At which biaxial strain in the (0001) plane does the volume per atom of ZrTaW4N6 (P3m1) reach 10.432 Å³, within 0.009 Å³? We answer this with a series of PBEsol calculations in VASP. Runs were possible at 0, +0.5, +1 and +1.5 % and at no other settings, which limits the question to these points.

We begin at +1.5 %, which yields 10.556 Å³. The value so far was too high. Because stretching a crystal usually gives it more volume, the next run used +0.5 %, which gave 10.437 Å³. The result falls within the tolerance, which ends the search after two runs.